We search 14 crystals that contain gallium for a mean nearest-neighbour distance of 1.930 Å within 0.030 Å, running PBEsol in VASP on one candidate after another.

The table below lists the known mean atomic mass of each candidate.

```
candidate           mean atomic mass (u)
GaIn2Sb2As (I-4m2)                102.97
SmGa2FeNi (I-4m2)                  80.87
HfZn2Ga (P4/mmm)                   94.74
Ga6Sb5As (Cm)                      91.84
GaBSb2 (P3m1)                      81.01
Al5Ga3As4P4 (Cm)                   47.98
Al2Ga4SbAs4P (C2)                  65.44
GaIn2SbAs2 (Imm2)                  95.16
Al2GaInSe6 (R3)                    71.23
Al2GaN3 (P3m1)                     27.62
Al2GaIn3Sb6 (P3m1)                 99.89
Ga4SbAs3 (R3m)                     78.18
GaIn5As2P4 (P1)                    76.46
AlGaCO (P6_3mc)                    31.18
```

The choice draws on earlier results for crystals that contain gallium: where the mean atomic mass is higher, the mean nearest-neighbour distance is mostly larger as well.

The first calculation, for Ga4SbAs3, returns a mean nearest-neighbour distance of 2.471 Å.

To bring the value down, we pick a crystal with a lower mean atomic mass, Al2GaN3 at 27.62 u. It gives 1.904 Å.

This crystal fits the target of 1.930 Å, and the search stops here.